Here 12 crystals that contain bismuth are searched for a minimum direct gap of 3.9 eV, within 0.1 eV. optB88-vdW runs in CP2K take them one after another.

The formation energy of every candidate is known from earlier calculations and listed below.

| candidate | formation energy (eV/atom) |
|---|---|
| Bi4Te5Se (R-3m) | -0.26 |
| Al6BiSb5 (P-4m2) | -0.24 |
| AuBiCl4 (C2/m) | -0.75 |
| SnBiSbTe4 (R3m) | -0.23 |
| RbBiS2 (R-3m) | -0.99 |
| BiSbTeSe2 (R3m) | -0.24 |
| Cs2LiBiCl6 (Fm-3m) | -1.89 |
| BiSbTe2Se (R3m) | -0.24 |
| ZnBiAsSe (R3m) | -0.25 |
| GeBi2Sb2Te7 (P3m1) | -0.18 |
| BiSbBr6 (R3) | -0.98 |
| KBiS2 (R-3m) | -1.01 |

In earlier results on crystals that contain bismuth, formation energies and minimum direct gaps mostly move in opposite directions: a higher formation energy, a smaller minimum direct gap. That guides the choice.

To begin, Al6BiSb5 was calculated. It gives 1.0 eV. Too low. A crystal with a lower formation energy comes next: KBiS2, at -1.01 eV/atom. It gives 1.7 eV. The last result is below the target, so the search moves to a lower formation energy. Cs2LiBiCl6, with -1.89 eV/atom, gives 3.9 eV. That matches 3.9 eV within the tolerance, so this is the crystal.